I tried to determine the share of Ge replaced by Si at which Ge2N2O (Imm2) reaches a lattice parameter c of 4.7431 Å, allowing a deviation of 0.0100 Å. All runs were done with PBE in VASP. My calculations are limited to the settings 0, 25, 50, 75 and 100 %.

For a starting point I chose 75 %. This gave 4.7708 Å.

The value was above the target, but with only one run I did not know in which direction to change the setting. I therefore tried 25 % next and got 4.8667 Å.

The straight line through the two most recent points meets the target at about 89 %, so I chose 100 % as the nearest possible setting. This gave 4.7393 Å.

The result is within the tolerance, which ended the search after three runs.